Our question is simple to state: what biaxial strain in the (001) plane brings the mean nearest-neighbour distance of IrMoGe2 (P2_1) to 2.4738 Å, to within 0.0005 Å? Calculations with PBEsol in GPAW will tell us. Runs are available at -2.4, -1.6, -0.8 and 0 % and at no other settings.

The first run, at 0 %, gives 2.4779 Å.

It helps to recall that stretching a crystal usually moves its atoms apart. With the value too high, this points us toward -0.8 %, which gives 2.4741 Å.

That result is close enough to 2.4738 Å, and we can stop.